At what biaxial strain in the (010) plane does LaMnSi2 (Cmcm) attain a mean nearest-neighbour distance of 2.5655 Å, to within 0.0030 Å? Calculations with MACE-MPA-0 in MACE 0.3.16 are used to answer this. Calculations are available only at the following settings: -2, -1, 0, +1 and +2 %.

The initial setting is 0 %. This gives 2.5804 Å. The result up to this point is too high. Given that stretching a crystal usually moves its atoms apart, the setting -2 % is examined next. It gives 2.5548 Å. Drawing a straight line through the two most recent points, one expects the target at roughly -1.2 %. The run at -1 %, the nearest available setting, gives 2.5675 Å. The result lies within the tolerance, so the search is concluded.